At which biaxial strain in the (001) plane does the volume per atom of HfO2 (Pca2_1) come to 11.41 Å³, within 0.03 Å³? I settle this with SevenNet-0 calculations in SevenNet. The protocol allows runs at -2, -1, 0, +1 and +2 % and at no other settings.

Run 1 is at 0 %. It gives 11.24 Å³. So far the value is too low. It is known that stretching a crystal usually gives it more volume. I therefore choose +1 % as the next setting and obtain 11.40 Å³. With this the target is met, and I close the search after two runs.